## A search over the strain along [100] under uniaxial stress for the minimum direct gap of Ga4SbAsP2 (Amm2)

The aim of this search is to find the strain along [100] under uniaxial stress at which the minimum direct gap of Ga4SbAsP2 (Amm2) reaches 0.35 eV, within 0.01 eV. The question is answered with r2SCAN calculations in VASP. Runs can be carried out only at -3, -1.5, 0, +1.5 and +3 %, so the answer has to be found among these settings.

At +3 %, the first run gives a value of 0.50 eV. With the first run at an extreme setting and its value too high, all remaining choices lay on one side. Of these, +1.5 % was taken next. Its result was 0.49 eV. The last step went in the right direction but not far enough, so the next run is made further on, at −1.5 %. It gives 0.35 eV. This is close enough to the target to end the search, which took three runs in total.